# Thickness of a film with (001) faces needed for a chosen band gap in NaCl (rock salt)

Goal: find the thickness of a film with (001) faces that gives NaCl (rock salt) a band gap of 5.299 eV, to within 0.007 eV. Each run is a vdW-DF-cx calculation in SIESTA 5.4.2. We can only run the calculations at 5.6, 8.4, 11.2 and 14 Å.

First run: 5.6 Å, giving 5.427 eV.

After a first run at the end of the range that came out too high, only one direction is left. 11.2 Å gives 5.299 eV. That matches 5.299 eV within the tolerance, and the search is done.